We ask what biaxial strain in the (0001) plane brings the band gap of Mo4SeS7 (P3m1) to 0.72 eV, allowing a deviation of 0.01 eV. The answer is sought through calculations with PBE+D3(BJ) in VASP. Runs are possible at no settings other than -4.5, -3, -1.5 and 0 %, so the question can be answered only to within the spacing of this set.

At 0 %, the starting point, the result is 0.62 eV.
The search began at an end of the available settings, where the result proved too low. With every remaining option on the opposite side, the natural next step was -1.5 %, and it produced 0.67 eV.
A straight line through the last two runs reaches the target at about -3.0 %. The nearest available setting is -3 %, which gives 0.72 eV.
The result falls within the tolerance of the target, and the search is complete after three runs.